To find a density of 3.31 g/cm³, within 0.20 g/cm³, among 9 crystals that contain arsenic, I ran PET-OMat-S calculations in UPET for one candidate after another. The mean atomic mass of each candidate is already known and is listed below.

```
candidate             mean atomic mass (u)
Ga4AsN3 (P3m1)                       49.48
AlAg2Pt2As (P4mm)                   117.97
Al3In3Sb2AsP3 (P31m)                 69.73
MoAs (P6_3/mmc)                      85.44
Y2Sc3InAs6 (Cm)                      73.09
Ga3InSb3As (P3m1)                    95.52
ScIn4BAs5N (P3m1)                    75.31
GaSbAs2 (P-4m2)                      85.33
Al2GaAsP2 (Cm)                       43.43
```

Among crystals that contain arsenic, a higher mean atomic mass has generally gone together with a higher density in earlier results. The selection here is guided accordingly.

Starting with Al3In3Sb2AsP3, the result is 4.30 g/cm³. Since the result is above the target, I chose a crystal with a lower mean atomic mass, namely Ga4AsN3 (49.48 u), which gave 5.78 g/cm³. The result for Ga4AsN3 moved away from the target, against the rule of thumb, so the mean atomic mass is evidently not all that counts. Since the result is above the target, I chose a crystal with a lower mean atomic mass, namely Al2GaAsP2 (43.43 u), which gave 3.31 g/cm³. That matches the target of 3.31 g/cm³, so this crystal is the one looked for.